In this exercise we ask at which biaxial strain in the (001) plane the band gap of Ge2CO2 (I-4m2) reaches 1.571 eV, within 0.010 eV. We answer the question with PBE+D3(BJ) calculations in VASP. Keep in mind that runs are available only at -3, -2, -1 and 0 %, so the answer has to be one of these values.

The first calculation, at 0 %, yields 1.425 eV. Run one took an extreme setting and fell short. Settings on one side are all that is left. Trying −2 % gives 1.546 eV.

The last step went in the right direction but not far enough, so we go on to −3 %, which gives 1.594 eV. Since −3 % and −2 % are neighbouring settings and neither of their results comes within the tolerance of the target, there is nothing left to try, even though the target of 1.571 eV lies between them. We therefore record −3 %, with 1.594 eV, as the closest setting, and note that linear interpolation puts the target at about −2.5 %.